### Adjusting biaxial strain in the (001) plane to reach a set strain normal to the plane for TaNbAsP (Pmm2)

Calculations with MACE-MPA-0 in MACE are used to find the biaxial strain in the (001) plane at which the strain normal to the plane of TaNbAsP (Pmm2) equals 1.235 % to within 0.200 %. Only -1.5, -0.75, +0.75 and +1.5 % are available as settings for the runs.

The initial calculation is made at -1.5 % and returns 1.518 %.
Status: the value is too high. It is known that a crystal that is stretched in a plane usually gets thinner across it. Setting -0.75 % lies on the side this indicates, and its result is 0.728 %.
No available setting meets the target. Settings -1.5 % and -0.75 % are adjacent and bracket 1.235 %, yet both miss it by more than the tolerance. Closest result: -1.5 %, with 1.518 %. A straight line between the two results crosses the target near -1.23 %.